For Zr3N2O3 (Cmc2_1), we search for the biaxial strain in the (001) plane that gives a band gap of 2.810 eV, within 0.004 eV. Each run uses PBE in VASP. A relaxation with PBEsol provides the crystal structures for these calculations. Only 0, +0.75, +1.5 and +2.25 % are available as settings for the runs.

Our first run uses 0 % and returns 2.828 eV.

We begin at the edge of the range and get a value that is too high. This leaves one direction open, so we continue with +1.5 % and obtain 2.781 eV.

Fitting a straight line to the last two runs puts the target near +0.57 %. We take +0.75 %, the closest setting, which yields 2.809 eV.

That is within the tolerance, so no further runs are needed.